Question: which of 9 crystals of space group Amm2 has a maximum zone-centre phonon frequency without LO shift of 397.8 cm⁻¹, within 20.0 cm⁻¹? The maximum zone-centre phonon frequency without LO shift is calculated with PET-MAD-S 1.6 in UPET 0.3.1, one candidate at a time.

Known mean atomic mass for each candidate:

```
candidate  mean atomic mass (u)
SrLaAuSi3                  84.6
CaLaAuSi3                  76.7
BaLaAuSi3                  92.9
Al2W2BC                    74.1
MgZnH3F                    18.6
Ga4Ag3                     86.1
Al5GaN6                    24.1
W2MoSiC2                   86.0
BeHg2                     136.7
```

For crystals of space group Amm2, earlier results indicate that the maximum zone-centre phonon frequency without LO shift is mostly lower where the mean atomic mass is higher. The search uses this to decide which candidate to try.

Starting with BaLaAuSi3 gives a maximum zone-centre phonon frequency without LO shift of 435.6 cm⁻¹.

The result is above the target. BeHg2 has a higher mean atomic mass (136.7 u) and is tried next. It gives 404.0 cm⁻¹.

This is the one that was looked for, with the target of 397.8 cm⁻¹ met.